Searching crystals of space group P6_222 for the desired minimum direct gap

This section follows a search through 8 crystals of space group P6_222 for a minimum direct gap of 2.28 eV, with a tolerance of 0.30 eV, where each candidate was calculated in turn with PBE0@PBE in GPAW. The crystal structures used here had been relaxed beforehand with PBEsol. The candidates are listed below together with their mean atomic mass, known in advance.

\begin{tabular}{lr}
\hline
candidate & mean atomic mass (u) \\
\hline
BeF2 & 15.67 \\
CdF2 & 50.14 \\
ZnSe & 72.18 \\
SiO2 & 20.03 \\
ZnF2 & 34.46 \\
ZnTe & 96.49 \\
MgF2 & 20.77 \\
SnO2 & 50.24 \\
\hline
\end{tabular}

The choice of candidates was guided by a trend seen earlier for crystals of space group P6_222: where the mean atomic mass is higher, the minimum direct gap is mostly smaller.

SnO2 is taken first, and its minimum direct gap comes to 4.51 eV. Since the result lies above the target, the next candidate has a higher mean atomic mass. It is ZnSe, at 72.18 u, and it gives 2.33 eV. This is the crystal that was sought, and the search ends here.